## Screening crystals that contain silicon by effective hole mass

The search asks which of 12 crystals that contain silicon has an effective hole mass of 0.56 mₑ, within 0.05 mₑ. The effective hole mass is calculated with HSE06 in VASP 6.6.1, one candidate at a time.

Earlier calculations give the minimum direct gap of each candidate, and these values are listed in the following table.

```
candidate                  minimum direct gap (eV)
Ag2SiTe3 (Cmc2_1)                            1.374
ZnSiSbP (I2_12_12_1)                         1.110
CdCu2SiTe4 (I-42m)                           1.313
CaSiO3 (cubic perovskite)                    6.913
Zr2HfSiC4 (P3m1)                             1.681
Cd2SiSnP4 (I-4)                              2.021
SiS2 (I-42d)                                 4.425
SiGeO4 (P2_1)                                5.885
GeSiC2 (P3m1)                                4.288
SiSnPb2O8 (Immm)                             1.680
CdAg2SiSe2S2 (C2)                            1.873
Ca2SiSnP4 (I-4)                              2.573
```

The choice of candidates followed a trend seen in earlier results for crystals that contain silicon, where a larger minimum direct gap mostly comes with a larger effective hole mass. The search starts with SiGeO4, whose effective hole mass comes out at 3.49 mₑ. To bring the value down, the search turns to CdCu2SiTe4, which has a smaller minimum direct gap of 1.313 eV. Its result is 0.23 mₑ. According to a linear estimate based on the last two results, a minimum direct gap of about 1.776 eV should meet the target. Of the remaining candidates, Zr2HfSiC4 lies closest at 1.681 eV, and the calculation returns 1.08 mₑ. A straight line through the last two results puts the target at a minimum direct gap of about 1.456 eV. Of the candidates left, Ag2SiTe3 comes closest, with 1.374 eV, and gives 0.53 mₑ. With this the search ended, since this crystal meets the target of 0.56 mₑ, after four runs in total.